We ask at which biaxial strain in the (001) plane the in-plane stress of CuBiTeO (P4/nmm) reaches 0.53 GPa within 0.10 GPa, and answer this with MACE-MPA-0 calculations in MACE 0.3.16. We compute this quantity only at -1, -0.5, +0.5 and +1 %.

Starting at +1 %, we obtain a value of 1.04 GPa.

With the current value too high, we turn to -0.5 %, because more stretching needs more tensile stress. This run yields -0.58 GPa.

A straight line through the last two runs reaches the target at about +0.53 %. The nearest available setting, +0.5 %, gives 0.54 GPa.

With this value inside the tolerance around the target of 0.53 GPa, the search concludes.